### Finding the biaxial strain in the (0001) plane that gives Ag2PbAsI (P3m1) a target in-plane stress

This workflow looks for the biaxial strain in the (0001) plane that brings the in-plane stress of Ag2PbAsI (P3m1) to -0.834 GPa, with a tolerance of 0.080 GPa. The calculations use PBE+D3 in CP2K. Calculations are possible at -1.5, -0.75, +0.75 and +1.5 %. Settings in between these values are not covered.

The first run, at -0.75 %, gives -0.405 GPa.

The next setting follows from the fact that more stretching needs more tensile stress. Since the value so far is too high, the run is made at -1.5 %, and the result is -0.824 GPa. This result is within the tolerance, so the search ends here.